Screening single layers for a target value of the ionisation energy

From 11 single layers, a crystal is to be identified whose ionisation energy is 5.799 eV, within 0.100 eV. The ionisation energy is obtained one candidate at a time from HSE06@PBE calculations in GPAW 26.7.0. The geometries used here come from a relaxation carried out beforehand with r2SCAN.

For each candidate, the band gap has already been calculated. The values are as follows.

| candidate | band gap (eV) |
|---|---|
| Mg2Br3Cl | 4.76 |
| Zr3PtSeS7 | 1.55 |
| SiAs | 2.38 |
| GaIn5Te6 | 1.98 |
| Ga3TeSeS | 2.51 |
| ZrCl2 | 1.15 |
| WTe2 | 1.41 |
| Pb8Se5S3 | 1.96 |
| HfSn3S8 | 1.71 |
| Pb2SeS | 2.00 |
| ZnPbCl6 | 3.02 |

Since earlier results for single layers show that a larger band gap mostly accompanies a higher ionisation energy, this relation serves as a guide in choosing among the candidates.

The search begins with Ga3TeSeS. Its ionisation energy is calculated to be 6.059 eV.

As the value exceeds the target, the next candidate should have a smaller band gap. This is Pb2SeS, at 2.00 eV, which gives 4.808 eV.

The last two results suggest, by a linear estimate, a band gap of about 2.40 eV. SiAs is closest among those left, at 2.38 eV. It yields 5.809 eV.

The result matches the target of 5.799 eV within the tolerance, so this crystal is the one looked for, found after three runs.